### Search over number of layers for a wanted electron affinity of WMoSe2S2 (Cm)

Calculations with r2SCAN in VASP determine the number of layers that brings the electron affinity of WMoSe2S2 (Cm) to 4.11 eV within 0.01 eV. Before these calculations, all structures were relaxed with r2SCAN+D3(BJ). Calculations can be run at 1, 2, 3 and 5 layers and at no other settings.

Run 1 at 2 layers: 4.08 eV. The value is too low, and the direction is not yet known. A second run at 5 layers gives 4.16 eV. The runs at 2 layers and 5 layers bracket the target. Next, 3 layers between them, giving 4.12 eV. The search is complete after three runs, as this result lies within tolerance.